Which biaxial strain in the (001) plane gives Ga2CdSe4 (I-4) a volume per atom of 24.9 Å³ within 0.1 Å³? Calculations with PET-OMat-S+D3(BJ) in UPET 0.3.1 answer this. Only -3, -2, -1 and 0 % can be used as settings for the runs.

At 0 %, the first calculation yields 25.6 Å³. Because stretching a crystal usually gives it more volume, a value that is too high points to -2 % as the next setting. That run gives 25.1 Å³. The last two runs, joined by a straight line, point to about -2.8 %. At -3 %, the nearest setting available, the result is 24.9 Å³. The value of 24.9 Å³ at -3 % is within tolerance, so the search stops after three runs.